Question for this entry: at which shear strain between [11-20] and [1-100] does the maximum zone-centre phonon frequency without LO shift of TaB2 (P6/mmm) come to 817 cm⁻¹ (within 1 cm⁻¹)? I answer it with PBE runs in GPAW 26.7.0. The settings open to me are 0, +1.12, +2.25 and +3.38 %, and nothing else.

At 0 % the result is 807 cm⁻¹.

My starting point was already at the end of the range, and the result there was too low. That leaves only one direction to go, so the next run was +1.12 %, which gave 817 cm⁻¹. That matches 817 cm⁻¹ within tolerance. Done.